The aim of this search is to find the biaxial strain in the (0001) plane at which the strain normal to the plane of GaAlP2 (P3m1) reaches -0.50 %, within 0.09 %. Each run is a PBEsol calculation in ABINIT 10.8.3. Calculations are possible at -2, -1, +1 and +2 %. Settings in between these values are not covered.

The starting point is +2 %, and the result there is -0.87 %. The current result is too low. Since a crystal that is stretched in a plane usually gets thinner across it, the next setting is chosen on the side that corrects this, which is +1 %. It gives -0.44 %. This value matches -0.50 % within the tolerance, which ends the search. If the results are interpolated, the setting for exactly -0.50 % comes out at about +1.14 %.